Screening crystals of space group P3m1 that contain iridium by basal-plane product of resistivity and mean free path

I look among 13 crystals of space group P3m1 that contain iridium for one with a basal-plane product of resistivity and mean free path of 5.798 ×10⁻¹⁶ Ω m² within 0.100 ×10⁻¹⁶ Ω m², calculating each candidate in turn with PBEsol in VASP 6.6.1. From earlier calculations, I already have the Fermi velocity for every candidate:

```
candidate  mean Fermi velocity (×10⁵ m/s)
AlPtIr                                7.1
CuIr                                  4.1
NiIr2Ru                               3.6
Co2RhIr                               3.5
Cu2AgIr                               4.9
CoIr                                  3.5
Al2CuIr                               6.5
Co2NiIr                               2.5
AlCuAgIr                              6.7
CuAgIrRu                              4.7
AlCoIr2                               2.7
AlCuIr2                               2.8
NiIr                                  2.5
```

In earlier results for crystals of space group P3m1 that contain iridium, the basal-plane product of resistivity and mean free path mostly rises with the Fermi velocity, so a higher Fermi velocity points to a larger basal-plane product of resistivity and mean free path. I picked candidates on that basis.

I start with Al2CuIr, whose basal-plane product of resistivity and mean free path comes out at 8.938 ×10⁻¹⁶ Ω m².

That is too high, so I take a crystal with a lower Fermi velocity next: AlCuIr2, with 2.8 ×10⁵ m/s. It gives 8.831 ×10⁻¹⁶ Ω m².

Too high, so next comes Co2NiIr with a lower Fermi velocity of 2.5 ×10⁵ m/s, giving 5.760 ×10⁻¹⁶ Ω m².

After three runs, Co2NiIr reaches the target with 5.760 ×10⁻¹⁶ Ω m².